The aim is to find the strain along [0001] under uniaxial stress at which TiPbSb2 (R3m) has a volume per atom of 36.412 Å³, to within 0.020 Å³. Runs are made with PBE in Quantum ESPRESSO. Only the following settings can be run: -3.6, -2.4, -1.2 and 0 %.

We start at 0 % and obtain 36.667 Å³.

The value so far is too high. Since stretching a crystal usually gives it more volume, the next setting should lie on the side that corrects this, so the next run uses -2.4 %. It gives 36.401 Å³. With this, the target 36.412 Å³ is met within the tolerance. The search is complete.